# Screening crystals of space group Immm for a target Fermi velocity

The aim is to find, among 10 crystals of space group Immm, a crystal whose Fermi velocity is 3.29 ×10⁵ m/s to within 0.20 ×10⁵ m/s. Candidates are calculated one after another using PBEsol in GPAW.

The mean nearest-neighbour distance of each candidate is known from earlier calculations and is listed below.

| candidate | mean nearest-neighbour distance (Å) |
|---|---|
| PdRh2 | 2.6797 |
| AlRu3 | 2.5079 |
| MgAg2 | 2.8531 |
| WMo3 | 2.7140 |
| VPd2 | 2.6669 |
| NbPd2 | 2.7761 |
| Pt2Mo | 2.7152 |
| AlMo3 | 2.6406 |
| AlCo2Ir | 2.4729 |
| TaPd2 | 2.7633 |

In earlier results for crystals of space group Immm, the mean nearest-neighbour distance and the Fermi velocity mostly rise together, so that a larger mean nearest-neighbour distance tends to accompany a higher Fermi velocity. This informs the choice of candidate. For the first candidate, WMo3, the Fermi velocity comes out as 7.21 ×10⁵ m/s. The result is too high, so a crystal with a smaller mean nearest-neighbour distance is taken next: AlRu3, with a mean nearest-neighbour distance of 2.5079 Å. It gives 3.22 ×10⁵ m/s. This candidate satisfies the target within the tolerance, which completes the search after two runs.